Goal: a minimum direct gap of 1.14 eV, within 0.04 eV, among 13 sheets that contain tellurium. Method: LDA in CP2K 2026.2, applied to one candidate after another. Previous calculations already give one property for each candidate. That property is the mean nearest-neighbour distance. The table shows it.

```
candidate,form,mean nearest-neighbour distance (Å)
Sc2Bi2Te5Se,single layer,2.8425
InTe,"turned 180°, Te over Te",2.7814
YTeCl,single layer,2.8319
Mo2Te3Se,single layer,2.6463
ScGeSbTe4,single layer,2.8922
BiSbTeSe2,"parallel, Se over Se",2.8805
Ga2BiSb3Te9,single layer,2.8923
Bi2Sb2Te5S,single layer,2.9600
InSbTe2Se,2 layers,2.8924
ScGeBiTe4,single layer,2.9160
MoTe2,"turned 180°, Te over a hollow",2.7073
GaSb3Te5Se,single layer,2.8144
Sb2TeSeS,single layer,2.8045
```

Among sheets that contain tellurium, a larger mean nearest-neighbour distance mostly goes with a smaller minimum direct gap. Earlier results show this. It guides which candidate to try next.

The search begins with ScGeBiTe4, which gives 0.86 eV. Too low. The next choice is Sc2Bi2Te5Se, whose mean nearest-neighbour distance is smaller, at 2.8425 Å. Its result is 1.03 eV. Drawing a straight line through the last two results gives about 2.7949 Å for the mean nearest-neighbour distance. Of those left, Sb2TeSeS (2.8045 Å) is nearest: 1.06 eV. Linear estimate from the last two results: mean nearest-neighbour distance about 2.7032 Å. Closest remaining candidate MoTe2 (2.7073 Å) gives 1.13 eV. This crystal is the one sought. The search took four runs.